The question was at which share of Al replaced by Ga the density of LiAlO2 (R3m) comes to 3.8 g/cm³, within 0.1 g/cm³. I answered it by calculations with r2SCAN in the unnamed code. Only the settings 0, 33.3, 66.7 and 100 % can be run, and no values in between.

I began at 33.3 %, which gave 3.2 g/cm³. This value is too low. As one run does not show which way to go, I tried 0 % next, which gave 2.7 g/cm³. On a straight line through the two latest runs, the target falls at about 73 %. The run at 66.7 %, the closest available, gave 3.7 g/cm³. With this result the target is met within the tolerance, after three runs.